Calculations at the r2SCAN level in the unnamed plane-wave code were used to locate the uniaxial strain along z at which MgS (rock salt) attains a shortest interatomic distance of 2.587 Å, to within 0.004 Å. Runs can be carried out only at -3, -2.5, -2, -1.5, -1, -0.5 and 0 %, with no intermediate settings.

We began at 0 %, which yields 2.602 Å. It is known that stretching a crystal usually moves its atoms apart. As the value reached so far is too high, the search moves to the side this points to, where -1 % gives 2.576 Å. According to a linear estimate from the last two runs, the target is reached at about -0.58 %. At -0.5 %, the closest available setting, we find 2.589 Å. The result lies close enough to 2.587 Å to fall within the tolerance, and no further runs are needed.